### Tuning the minimum direct gap of Mg2Ge (antifluorite) by pressure

The question here concerns Mg2Ge (antifluorite): for what pressure is its minimum direct gap equal to 1.922 eV, within 0.010 eV? I address it with GLLB-SC, as implemented in GPAW 26.7.0. The crystal structures used here had previously been relaxed with r2SCAN. Calculations are available only at the following settings: 0, 1, 2 and 3 GPa.

A first calculation at 0 GPa yields 1.685 eV. I began at one end of the range of settings, and the result there was too low. All remaining candidates lie on the opposite side, so the second run uses 2 GPa. It gives 1.852 eV.

A straight line through the last two runs reaches the target at about 2.8 GPa. The nearest available setting is 3 GPa, and there I obtain 1.926 eV. That is close enough to 1.922 eV, and the search is complete.